This page records a search for the biaxial strain in the (001) plane at which the in-plane stress of GeSnSeS (Pm) comes to 1.32 GPa, with a tolerance of 0.20 GPa. All runs use rev-vdW-DF2 in VASP. We can run calculations at -2, -1, +1 and +2 % and at no other settings.

At -2 %, the first value obtained is -1.93 GPa. The value so far is too low. Since more stretching needs more tensile stress, the next run moves to +1 %, which gives 0.79 GPa.

From a straight line through the last two runs, the target should lie near +1.6 %. A run at +2 %, the nearest setting on offer, gives 1.45 GPa. That is close enough to the target of 1.32 GPa, and the search stops after three runs.

For reference, all runs are set out here in chronological order.

```
strain (%)  in-plane stress (GPa)
-2                          -1.93
1                            0.79
2                            1.45
```